The aim is to identify the biaxial strain in the (001) plane for which Ag3Sn (Pmmn) exhibits a strain normal to the plane of -1.95 % within 0.30 %. The calculations employ PBEsol as implemented in VASP 6.6.1. Runs could be performed exclusively at -2.4, -1.2, +1.2 and +2.4 %, and no intermediate settings were considered.

At +2.4 %, the first result is -2.66 %.

The current value is too low. As a crystal that is stretched in a plane usually gets thinner across it, the appropriate next setting is +1.2 %, for which the calculation returned -1.37 %.

Results for the neighbouring settings +1.2 % and +2.4 % lie on either side of the target of -1.95 %, and neither is within the tolerance. The best available setting is thus +1.2 %, which gives -1.37 %. Interpolating linearly between the two results yields an estimate of about +1.7 %.